### Targeting a given formation energy within crystals of three elements

The question is which of 11 crystals of three elements has a formation energy of -3.308 eV/atom, within 0.100 eV/atom. The formation energy is calculated with HSE06 in the unnamed code, one candidate at a time.

Earlier calculations provide the mean nearest-neighbour distance of all candidates, as summarized below.

| candidate | structure | mean nearest-neighbour distance (Å) |
|---|---|---|
| AuSbTe | C2/c | 2.713 |
| Ca3V2O8 | C2/m | 1.830 |
| ZnGeAs2 | I-42d | 2.449 |
| CaTiO3 | R-3 | 1.956 |
| MgTiF6 | R-3 | 1.878 |
| Ge2Sb2O | Cmc2_1 | 2.153 |
| Nb2Cr3Mo | R-3m | 2.606 |
| CsGeBr3 | Pnma | 2.904 |
| SrGeO3 | cubic perovskite | 2.056 |
| HfNbC | Cm | 2.198 |
| WMoS6 | P4/n | 2.137 |

Among crystals of three elements, a larger mean nearest-neighbour distance mostly goes with a higher formation energy, according to earlier results. The search uses this trend to pick the next candidate.

First, MgTiF6 is calculated, giving a formation energy of -3.673 eV/atom. With the result below the target, the search moves to a larger mean nearest-neighbour distance and takes CaTiO3 (1.956 Å), which gives -3.248 eV/atom. This crystal is the one sought, which ends the search after two runs.